Effective hole mass as a selection criterion for crystals that contain cadmium

Among 10 crystals that contain cadmium, one is sought whose effective hole mass lies within 0.009 mₑ of 0.201 mₑ. The effective hole mass is obtained candidate by candidate from PBEsol calculations in GPAW. The geometries were taken from an earlier relaxation with PBE. The table below lists the band gap for each candidate, taken from earlier calculations.

| candidate | structure | band gap (eV) |
|---|---|---|
| Mg2Cd2TeSe3 | Pmm2 | 0.9 |
| ZnCd2TeSe2 | Imm2 | 0.3 |
| Mg2ZnCdTe4 | P1 | 1.2 |
| Mg3CdTe2Se2 | Cmm2 | 1.4 |
| MgZn2CdSe4 | P-42m | 1.1 |
| Zn3CdTe4 | P3m1 | 0.7 |
| Zn3CdTe2Se2 | Cmm2 | 0.6 |
| MgCd3Te2Se2 | P3m1 | 0.3 |
| MgCd3S4 | Amm2 | 1.3 |
| MgZnCd2Te4 | I-4 | 1.0 |

For crystals that contain cadmium, earlier calculations indicate that the effective hole mass is mostly larger where the band gap is larger. The selection of candidates follows this trend. For Mg2ZnCdTe4, the first candidate, the effective hole mass comes out at 0.292 mₑ. The value lies above the target, so MgZnCd2Te4, whose band gap of 1.0 eV is smaller, is calculated next, giving 0.209 mₑ. This crystal meets the target within the tolerance and is the one sought, found after two runs.